Finding the biaxial strain in the (001) plane at which GaIn3N4 (Pm) reaches a given mean nearest-neighbour distance

The task is to determine the biaxial strain in the (001) plane that brings the mean nearest-neighbour distance of GaIn3N4 (Pm) to 2.0621 Å, allowing a deviation of 0.0007 Å. Each run is a CHGNet 0.3.0+D3(BJ) calculation in the chgnet package. Consider only -1.5, -0.75, 0, +0.75 and +1.5 %, since runs at any other setting are not possible here.

Start with 0 %. The result is 2.0570 Å. With the value too low, the next setting is chosen on the side indicated by the fact that stretching a crystal usually moves its atoms apart. This is +1.5 %, and the result is 2.0640 Å. A straight line through the last two runs reaches the target at about +1.09 %. The nearest available setting is +0.75 %, which gives 2.0605 Å. The search ends without a setting that meets the target 2.0621 Å. The results for the neighbouring settings +0.75 % and +1.5 % bracket it, yet both lie outside the tolerance. Setting +0.75 % comes closest, with 2.0605 Å. By linear interpolation, the target would be reached at about +1.09 %.